# Setting the pressure to match a wanted density for Sr2HfSnO6 (P4/m)

We want to find the pressure at which Sr2HfSnO6 (P4/m) has a density of 7.384 g/cm³, give or take 0.020 g/cm³. The runs use PBEsol in VASP. Calculations are possible at 0, 4, 8 and 12 GPa, and at no other settings.

The first run, at 0 GPa, gives 7.051 g/cm³.
Running 8 GPa next gives 7.379 g/cm³. This setting was chosen because the value was too low and pressure raises the density.
The result of 7.379 g/cm³ at 8 GPa is within tolerance, and the search ends here after two runs.